The task is to find, among 13 crystals of space group P6_3mc, one whose transverse speed of sound is 1.5 km/s within 0.1 km/s. Calculations use PET-OMat-S in UPET, one crystal at a time.

The table gives the known mean atomic mass for every candidate.

| candidate | mean atomic mass (u) |
|---|---|
| HfCrAlC | 67.37 |
| LiCdSb | 80.37 |
| KSnAs | 77.58 |
| SiPb3 | 162.42 |
| GeSn3C2 | 75.46 |
| GePb3C2 | 119.71 |
| VGaC2 | 36.17 |
| ReBC | 69.68 |
| AlGaInSb3 | 96.13 |
| Na6ZnSe3S | 42.94 |
| CaGe2 | 61.78 |
| HgS | 116.33 |
| NbSiC2 | 36.25 |

Earlier results show a pattern for crystals of space group P6_3mc. Those with a higher mean atomic mass mostly have a lower transverse speed of sound, which guides the next pick. Calculated first, GeSn3C2 has a transverse speed of sound of 2.4 km/s. Too high. Next comes HgS, with a higher mean atomic mass of 116.33 u, giving 1.5 km/s. That matches the target of 1.5 km/s, so this is the crystal sought. The search ends after two runs.